This section looks for the pressure at which the maximum zone-centre phonon frequency without LO shift of AgCl (rock salt) comes to 155.24 cm⁻¹ (to within 2.00 cm⁻¹). The calculations use PBEsol in Quantum ESPRESSO. A run may be requested at 0, 2, 4 and 6 GPa, but not at any other setting.

We begin at 0 GPa, which gives 117.15 cm⁻¹. With the first run already at an end of the range and its value too low, there was just one direction left to go. Moving that way to 2 GPa gave 132.15 cm⁻¹. The last two points, joined by a straight line, reach the target at about 5.1 GPa. The closest available setting, 6 GPa, gives 155.90 cm⁻¹. The result falls within the tolerance, so no further runs are needed. In all, three runs were made.